### Search for a chosen shear modulus among crystals that contain germanium

The search looks among 12 crystals that contain germanium for one with a shear modulus of 32.72 GPa, within 2.00 GPa. Each candidate is calculated in turn with PET-OMAD-S in UPET 0.3.1. The following table shows the volume per atom for each candidate, taken from earlier calculations.

| candidate | volume per atom (Å³) |
|---|---|
| CsGeI3 (cubic perovskite) | 39.7 |
| PdSiGe (P31m) | 16.0 |
| GeSn5N8 (F-43m) | 12.6 |
| TiPtSiGe (Pm) | 15.7 |
| Hf2GeN4 (Pm) | 14.7 |
| SrCuPdGe2 (I-4m2) | 18.7 |
| Ti3VSi3Ge (Pm) | 14.2 |
| Mg8Ge3Pb (Pm-3m) | 22.7 |
| W2Ge3 (I4/mmm) | 15.0 |
| Si3Ge4Pb (Pmm2) | 23.4 |
| Si7Ge (Pm) | 20.3 |
| Hf2SiGe3 (C2) | 16.9 |

Among crystals that contain germanium, a larger volume per atom mostly goes with a lower shear modulus, according to earlier results. The search made use of this.

The search starts with W2Ge3. The result is 81.56 GPa.

This lies above the target. A larger volume per atom is needed. Mg8Ge3Pb has 22.7 Å³ and gives 32.13 GPa.

This crystal is the one sought. The search needed two runs in total.